Screening crystals that contain sulfur by density of states near the Fermi level

The search asks which of 12 crystals that contain sulfur has a density of states near the Fermi level of 0.54 states/eV per atom, within 0.02 states/eV per atom. The density of states near the Fermi level is calculated with PBE+D3(BJ) in VASP, one candidate at a time.

Values of the volume per atom for all candidates, taken from earlier calculations, appear in the following table.

\begin{tabular}{lr}
\hline
candidate & volume per atom (Å³) \\
\hline
VBiS4 (P-6m2) & 20.0 \\
VInSe2S2 (Cm) & 21.8 \\
TaWSe2S2 (C2/m) & 19.2 \\
ZrVSe2S2 (P3m1) & 20.3 \\
Mo2PS2 (R-3m) & 15.8 \\
CoS (P4/nmm) & 15.0 \\
ZrSnSe2S2 (Pm) & 24.0 \\
VPtSe2S2 (P3m1) & 19.2 \\
Ti3Se4S2 (P-3m1) & 19.7 \\
ReWS4 (Cm) & 17.2 \\
HfVSe3S (P3m1) & 21.0 \\
PdTeS (P3m1) & 19.8 \\
\hline
\end{tabular}

The choice of candidates followed a trend seen in earlier results for crystals that contain sulfur, where a larger volume per atom mostly comes with a lower density of states near the Fermi level.

1. Calculating Ti3Se4S2 first yields a density of states near the Fermi level of 0.29 states/eV per atom.
2. The result is too low. A crystal with a smaller volume per atom is chosen next, namely Mo2PS2, with 15.8 Å³, and the calculation gives 0.64 states/eV per atom.
3. Drawing a straight line through the two most recent results places the target near a volume per atom of 16.9 Å³. The nearest remaining candidate is ReWS4 (17.2 Å³), which yields 0.43 states/eV per atom.

The search therefore closed without finding a suitable crystal. Both the rule that guided it and the values obtained so far suggest a volume per atom between 15.8 Å³ and 17.2 Å³, yet none of the candidates still untried lies within those bounds. The value for Mo2PS2, 0.64 states/eV per atom, was the closest one reached.